In this example we ask at which pressure the maximum zone-centre phonon frequency without LO shift of Hg3S2Cl2 (I2_13) reaches 304.1 cm⁻¹, within 0.4 cm⁻¹. We answer the question with calculations using PBE in the unnamed code. It should be kept in mind that runs are possible at 0, 1, 2 and 4 GPa and at no other settings.

Our starting point is 0 GPa, which gives 299.3 cm⁻¹. With the first run at an end of the range and its result too low, the remaining candidates lie on one side. 1 GPa is run next and gives 302.0 cm⁻¹. A linear estimate from the last two runs places the target near 1.8 GPa. The closest setting we can use is 2 GPa, and there the result is 304.2 cm⁻¹. With this result the target is met within the tolerance. In total the search required three runs.